Which strain along a shortest lattice vector under uniaxial stress brings the electron affinity of TiBr2 (single layer) to 4.286 eV within 0.005 eV? r2SCAN runs in VASP 6.6.1 decide it. Runs are possible only at -1.2, 0, +1.2 and +2.4 %.

At 0 % the result is 4.250 eV. The result is too low. To find the direction, a run at +2.4 % follows: 4.320 eV. The last two points, joined by a straight line, give about +1.2 %. Closest available is +1.2 %, giving 4.284 eV. This is within tolerance, and the search ends after three runs.